The question now is which of 10 crystals that contain aluminium has a bulk modulus of 210 GPa, to within 6 GPa. I calculate the bulk modulus with SevenNet-l3i5+D3(BJ) in SevenNet, one candidate at a time. Earlier calculations give me the volume per atom for each candidate, as follows.

```
candidate,structure,volume per atom (Å³)
Al3In5As4P4,Cm,24.753
ZnAl2SnO6,P-3m1,11.172
Al2CO,F-43m,11.428
AlSbTeSe2,R3m,24.893
Sc2AlN3,Immm,10.348
ScAlO3,R32,10.140
ScAl2InO6,P-3m1,10.718
AlIn2N3,P3m1,13.950
Al2AsP,R3m,21.352
RbHf2AlS4O2,Cmmm,20.417
```

For crystals that contain aluminium, I know from earlier results that the bulk modulus mostly falls as the volume per atom rises. Where I need a lower bulk modulus, I pick a candidate whose volume per atom is larger. My first choice is Al3In5As4P4, with a result of 62 GPa. The result is too low. The next candidate should have a smaller volume per atom, so I take ScAlO3, with 10.140 Å³, and obtain 204 GPa. This is near enough to 210 GPa, and I take this crystal as the one sought.